Runs with revPBE in SIESTA 5.4.2 were used to locate the biaxial strain in the (010) plane at which the volume per atom of Ni3Cu5 (P2/m) equals 11.65 Å³ to within 0.02 Å³. The set of possible settings is fixed: -1.5, -0.75, 0, +0.75 and +1.5 %.

I started at 0 %, which gives 11.74 Å³. So far the value is too high. The next setting follows from the fact that stretching a crystal usually gives it more volume, which points to -0.75 %. Its result is 11.64 Å³. With this result inside the tolerance, the search is complete after two runs.